Among 10 films with (010) faces, which one has an electron affinity of 4.704 eV, to within 0.090 eV? Each candidate is calculated in turn with PW91, using Quantum ESPRESSO. The crystal structures had been relaxed with PBEsol before these calculations were carried out.

From previous calculations we already know the band gap of each candidate. These values are collected in the following table.

| candidate | crystal structure | film | band gap (eV) |
|---|---|---|---|
| Zr3Si3N6Cl2F4(010) | – | 7 Å, Cl at the surface | 2.8 |
| HfSnO4(010) | – | 7 Å, O at the surface | 2.3 |
| Ta2O5(010) | Cmmm | 19.5 Å | 1.0 |
| ZrSiN2F2(010) | – | 7 Å, F at the surface | 2.7 |
| AlBN2(010) | Pmc2_1 | 10.0 Å | 2.1 |
| Hf3Sn3Se4O8(010) | – | 7 Å, Se at the surface | 0.6 |
| RbC2N3(010) | Pbcm | 9.8 Å | 4.5 |
| Zr3Si3Br2N6F4(010) | – | 7 Å, Br at the surface | 2.8 |
| RbHfAgTe3(010) | P2_1/m | 12.5 Å | 1.0 |
| Zr3Si3H2N6F4(010) | – | 7 Å, H at the surface | 2.5 |

Previous work on films with (010) faces shows that a larger band gap mostly comes with a smaller electron affinity, which gives us a sensible order in which to try the candidates.

Our first candidate, ZrSiN2F2(010), gives 3.219 eV.

This is too low, so the next candidate should have a smaller band gap: Ta2O5(010), with 1.0 eV. It gives 4.651 eV.

This crystal meets the requirement, so no further candidates need to be checked.